Task: among 13 crystals that contain lead, find one whose band gap is 1.1 eV, within 0.1 eV. Candidates are computed one after another. We use PBEsol in Quantum ESPRESSO 7.5.

For every candidate, the mean atomic mass is already known. It is listed below.

| candidate | mean atomic mass (u) |
|---|---|
| MoPbO4 (I4_1/a) | 61.19 |
| Li2CdPb (F-43m) | 83.37 |
| TiSnPb2S6 (Amm2) | 77.33 |
| Ti3SnPb2O9 (P4/mmm) | 54.71 |
| ZnPbSe2 (R3m) | 107.63 |
| K2Ge2Pb2O7 (P-3) | 57.68 |
| BePb3SeS3 (R3m) | 100.72 |
| BaTi3Pb2O9 (Cmmm) | 55.95 |
| BaSn2PbS6 (P4/mmm) | 77.43 |
| Pb5Te4Se (R-3m) | 162.54 |
| MgPb (Pmma) | 115.75 |
| SnPbF4 (P4/mmm) | 66.98 |
| ZrTiPb2O6 (Imm2) | 64.95 |

Among crystals that contain lead, a higher mean atomic mass mostly goes with a smaller band gap. Earlier results show this. We use it to pick the next candidate. The search begins with MoPbO4. It gives 2.5 eV. This is too high. So a crystal with a higher mean atomic mass comes next. That is BePb3SeS3, with a mean atomic mass of 100.72 u. It gives 0.4 eV. The last two results define a straight line. It reaches the target at a mean atomic mass of roughly 87.54 u. The nearest candidate left is Li2CdPb, at 83.37 u, which gives 0.0 eV. Li2CdPb did not behave as expected. Its value moved away from the target. The mean atomic mass alone does not decide the result. We continue. Since the result is too low, we move to SnPbF4, whose mean atomic mass of 66.98 u is lower. Its result is 3.2 eV. A linear estimate asks for a mean atomic mass of about 77.74 u. Of the remaining crystals, BaSn2PbS6 is nearest, with 77.43 u. This gives 0.0 eV. Draw a straight line through the last two points. It meets the target near a mean atomic mass of 73.84 u. TiSnPb2S6 is closest, at 77.33 u, and yields 1.0 eV. That is the crystal we wanted. The search took six runs.